At which share of Cu replaced by Au does the volume per atom of In2Cu3Ag3 (Pmm2) reach 17.594 Å³, within 0.080 Å³? Calculations with optB88-vdW in SIESTA 5.4.2 are used to find out. Runs can be done only at 0, 33.3, 66.7 and 100 %, and at no other settings.

The search opens with a run at 100 %. The result is 19.221 Å³.

Run one used an extreme setting, and its value was too high. That leaves settings on one side only, and 33.3 % comes next, giving 17.920 Å³.

The result moved toward the target without reaching it, so 0 % comes next. It gives 17.543 Å³.

This is close enough to 17.594 Å³, and the search ends.